The question addressed here is at which biaxial strain in the (0001) plane the minimum direct gap of Sb2Te3 (R-3m) comes to 0.37 eV within 0.01 eV. Calculations with r2SCAN+D4 in VASP provide the answer. Calculations are available only at the settings -1, 0, +1 and +2 %.

A first calculation at 0 % yields 0.33 eV.

The result lies below the target. Since one run alone does not indicate the direction, a second run follows at -1 %, giving 0.39 eV. No setting in the available range achieves the target of 0.37 eV within the tolerance. The results for -1 % and 0 %, which are neighbours, lie on either side of it. The nearer of the two is -1 %, at 0.39 eV, and a straight line through both results crosses the target at approximately -0.7 %.